Using PET-MAD-S 1.6 in UPET, we will calculate the mean nearest-neighbour distance of 8 crystals of space group Cm one by one until we find one at 2.077 Å, allowing a deviation of 0.020 Å.

We already know the mean atomic mass of all candidates. It is listed below.

| candidate | mean atomic mass (u) |
|---|---|
| AlIn4BAs5P | 75.22 |
| Ge2Pb2TeSe3 | 115.52 |
| Al12Sb3As8P | 54.98 |
| AlGa3In2N6 | 45.82 |
| AlB6Sb3N4 | 36.65 |
| AlIn3N4 | 53.43 |
| Ta5NbC3 | 114.85 |
| TaNbW2As8 | 103.41 |

What do earlier results for crystals of space group Cm tell us? Mostly, a higher mean atomic mass goes together with a larger mean nearest-neighbour distance, and we will let this guide the choice.

First on the list is AlGa3In2N6, which gives a mean nearest-neighbour distance of 1.960 Å. That falls short, so the next candidate is Al12Sb3As8P, with a higher mean atomic mass of 54.98 u. Its result is 2.473 Å. A straight line through the last two results puts the target at a mean atomic mass of about 47.91 u. Among the crystals left, AlIn3N4 comes nearest (53.43 u), and it gives 2.020 Å. After three runs, it is time to take stock. The rule behind the search, together with the results we have, places the wanted mean atomic mass between 53.43 u and 54.98 u. No candidate that is still untried lies in that range. Of everything computed, AlIn3N4 came nearest, at 2.020 Å.